Here 10 crystals that contain silicon are searched for a mean nearest-neighbour distance of 1.620 Å, within 0.010 Å. r2SCAN runs in VASP take them one after another.

Already at hand is the mean atomic mass of every candidate:

| candidate | structure | mean atomic mass (u) |
|---|---|---|
| V10Si3Ge3 | P-62m | 50.72 |
| TiSi | rock salt | 37.98 |
| Si2Sn3Pb3 | P3m1 | 129.24 |
| Li2HgSiSe4 | I-42m | 69.80 |
| TiPtRu2Si4 | Pm | 69.68 |
| Si8GeSn2C | Cm | 45.56 |
| AlFe6Si | R-3m | 48.77 |
| Si2N | rutile | 23.39 |
| Cu2HgSiTe4 | I-4 | 108.27 |
| Co2PtRuSi8 | Pmmm | 53.22 |

Among crystals that contain silicon, those with a higher mean atomic mass mostly have a larger mean nearest-neighbour distance, according to earlier results. The choice follows that.

The first candidate is Cu2HgSiTe4. Its mean nearest-neighbour distance comes out as 2.598 Å. Too high. A crystal with a lower mean atomic mass comes next: Si2N, at 23.39 u. It gives 1.620 Å. This is the crystal that was looked for.